Finding the pressure that gives Pt (fcc) a target Drude plasma energy

At which pressure does the Drude plasma energy of Pt (fcc) reach 9.081 eV, within 0.010 eV? We answer this with a series of PBEsol calculations in the unnamed code. Because the runs could be performed only at 0, 1.5, 3 and 6 GPa, the search for the wanted value is restricted to these settings.

Starting at 1.5 GPa, the calculation returns 8.934 eV. The value is too low. Because one run cannot indicate the direction, a second one at 6 GPa is needed, and it gives 9.084 eV. The result falls within the tolerance, which ends the search after two runs.